This experiment searches 10 crystals that contain carbon for an elastic constant C12 of 50 GPa, allowing 5 GPa either way. Each candidate is calculated separately with PET-OMAD-S, using UPET 0.3.1.

The formation energy of each candidate is known from earlier calculations and is listed in the table below.

| candidate | structure | formation energy (eV/atom) |
|---|---|---|
| LuMgAlC2 | P-4m2 | 0.14 |
| Si3Ge3PbC | P3m1 | 0.32 |
| VSi3C4 | P3m1 | -0.13 |
| SnC3 | P-4m2 | 1.39 |
| TaVMo2C4 | R3m | -0.26 |
| TaC | rock salt | -0.69 |
| Ti2VC3 | P-3m1 | -0.82 |
| TaSiC2 | P6_3mc | 0.08 |
| Si7SnC8 | P3m1 | -0.07 |
| TaC | zinc blende | -0.07 |

A guide for the search comes from earlier results for crystals that contain carbon. Within this group, a higher formation energy mostly goes with a lower elastic constant C12. Starting with Ti2VC3, the calculated elastic constant C12 is 132 GPa. The result lies above the target, which points to a higher formation energy. The next candidate is Si3Ge3PbC, with 0.32 eV/atom, and it gives 49 GPa. That is within the tolerance, so this is the crystal the search was meant to find.